### The strain normal to the plane of Cd3SeS2 (P3m1) as a function of biaxial strain in the (0001) plane

The question here: at what biaxial strain in the (0001) plane does the strain normal to the plane of Cd3SeS2 (P3m1) reach -0.607 %, within 0.100 %? We answer it with PBE calculations in GPAW. In this set of calculations, runs are possible at -1.5, -0.75, +0.75 and +1.5 % and nowhere in between.

Starting at +1.5 %, we obtain -1.284 %. We are too low at the moment. Recall that a crystal that is stretched in a plane usually gets thinner across it. Following that, we try +0.75 % next, which gives -0.647 %. That is within the tolerance, so the search ends here after two runs.